We want the lattice parameter c of In4Te2SeS (Fmm2) to come to 11.0971 Å, within 0.0300 Å, and ask which pressure achieves this. The answer comes from PET-OMAD-S calculations in UPET 0.3.1. The choice is restricted to 0, 1, 2 and 4 GPa, since these are the only settings at which a run can be made.

At 4 GPa, the starting point, the result is 10.8300 Å. So far the value is too low. Physics gives a clear hint here: pressure usually shortens the lattice parameters. Following that hint, we move to 2 GPa and obtain 11.1095 Å.

That is close enough to the target of 11.0971 Å, so we stop. Between the runs, interpolation gives about 2.09 GPa as the setting for exactly 11.0971 Å.